At which share of K replaced by Na does the density of K3AuO (Pm-3m) come to 4.04 g/cm³, within 0.05 g/cm³? We answered this with PBEsol calculations in VASP. Only 0, 16.7, 66.7, 83.3 and 100 % are available as settings for the runs.

The first run, at 0 %, gives 3.89 g/cm³.
The first run, at one end of the range of settings, gave a value below the target. All remaining settings lay on one side of it. We therefore ran 66.7 % next, which gave 4.50 g/cm³.
From a straight line through the last two results, the target lies at about 16 %. At 16.7 %, the closest setting, the value is 4.05 g/cm³.
The target was 4.04 g/cm³, and this result is within the tolerance. The search ended after three runs.

The table summarizes the runs described above in chronological order.

```
share replaced (%)  density (g/cm³)
0                              3.89
66.7                           4.50
16.7                           4.05
```